### Adjusting the pressure until GaCu3N (Pm-3m) has the wanted volume per atom

The question is at which pressure the volume per atom of GaCu3N (Pm-3m) reaches 12.021 Å³, within 0.040 Å³. I answer it with r2SCAN calculations in the unnamed code. I can run the calculations at 0, 2.5, 5, 7.5 and 10 GPa and at no other settings.

Starting at 0 GPa, I get a value of 12.214 Å³.

So far the value comes out too high. I choose 2.5 GPa next because pressure lowers the volume per atom, and it gives 11.997 Å³.

That result is close enough to 12.021 Å³, and the search ends after two runs.

Interpolating between the runs, exactly 12.021 Å³ would come at about 2.22 GPa.